**Searching crystals of space group C2/m that contain nitrogen for a target formation energy**

Here we go through 11 crystals of space group C2/m that contain nitrogen, calculating the formation energy of one at a time with HSE06 in the unnamed plane-wave code, until one reaches -1.55 eV/atom within 0.03 eV/atom. For each candidate the volume per atom is already known from earlier calculations:

```
candidate   volume per atom (Å³)
Sc2Ga2InN5                 10.80
Y2Sc2InN5                  12.86
Ca3ZrHf2N6                 13.05
Sc2Al2InN5                 10.37
La2SeNF                    22.15
Y2C3N6                     12.75
Y3Sc2InN6                  13.18
Y3Sc2AlN6                  12.52
Zr3TiNb2N6                 11.03
Ca3Zr2HfN6                 13.12
Y3Sc2GaN6                  12.70
```

Among crystals of space group C2/m that contain nitrogen, a larger volume per atom has in earlier results mostly gone with a lower formation energy, and we use this to pick the next candidate.

For La2SeNF, the first candidate, the formation energy is -2.59 eV/atom.

We need a higher value, so we choose Ca3Zr2HfN6 with its smaller volume per atom of 13.12 Å³. It gives -1.62 eV/atom.

Linear estimation from the last two results points to a volume per atom of about 12.47 Å³. Next is Y3Sc2AlN6, closest at 12.52 Å³, giving -1.67 eV/atom.

This goes against the rule of thumb, since Y3Sc2AlN6 moved away from the target. The volume per atom is clearly not the only factor, and the search goes on. Since the value is too low, we move to Zr3TiNb2N6, which has a smaller volume per atom (11.03 Å³). The result is -1.55 eV/atom.

This crystal meets the target of -1.55 eV/atom, so the search stops after four runs.